The task was to set the pressure so that HfSnPb2O6 (P4/mmm) had a band gap of 2.35 eV, within 0.02 eV. Calculations with PBE in GPAW answered it. We could run the calculations at 0, 2.5, 5 and 10 GPa and at no other settings.

First we tried 2.5 GPa. That gave 2.40 eV.

This was too high. With one run only, the direction was unknown. A run at 0 GPa gave 2.32 eV. The search ended without a match. 0 GPa and 2.5 GPa sat next to each other, and the target of 2.35 eV lay between their results. Both missed the tolerance. 0 GPa was closer and gave 2.32 eV. Straight-line interpolation placed the target near 0.9 GPa.